The question is at which biaxial strain in the (100) plane the density of HfSiSe (P4/nmm) reaches 8.874 g/cm³, within 0.020 g/cm³. I answer it with r2SCAN calculations in VASP. The settings open to me are -1, 0, +1 and +2 %. Nothing in between can be run.

My first setting was +1 %, which gives 8.648 g/cm³. Status: the value is too low. From physics, stretching a crystal usually lowers its density. I therefore ran -1 % next, which returned 8.883 g/cm³. That meets the target within tolerance. I ended the search after two runs.